The question was which biaxial strain in the (0001) plane gave LiNbO3 (R-3) a density of 4.377 g/cm³, within 0.020 g/cm³. It was answered with calculations using PBE in VASP. Runs were possible only at the following settings: -2.4, -1.2, 0, +1.2 and +2.4 %.

A first calculation was made at +1.2 %. The result was 4.127 g/cm³.

The run left the value too low. As stretching a crystal usually lowers its density, the setting was moved to 0 %, and the result was 4.213 g/cm³.

A linear estimate from the last two runs put the target at about -2.3 %, so the next run was made at the nearest available setting, -2.4 %. It gave 4.384 g/cm³.

The result lay close enough to the target of 4.377 g/cm³, so the search stopped here.